### Finding the strain along [001] under uniaxial stress at which Ge (diamond) reaches a target volume per atom

At which strain along [001] under uniaxial stress does the volume per atom of Ge (diamond) come to 23.858 Å³, within 0.009 Å³? This was determined from PBE calculations in VASP. Within this study, runs can be made at 0, +0.5, +1 and +1.5 % and at no other setting.

A first calculation at +1.5 % results in 24.042 Å³. At this stage the result was too high. It is known that stretching a crystal usually gives it more volume, so +0.5 % was chosen next, giving 23.919 Å³. A straight line through the last two runs reaches the target at about 0.00 %. The nearest available setting, 0 %, gives 23.864 Å³. The target is thus reached at 0 %, with 23.864 Å³, after three runs.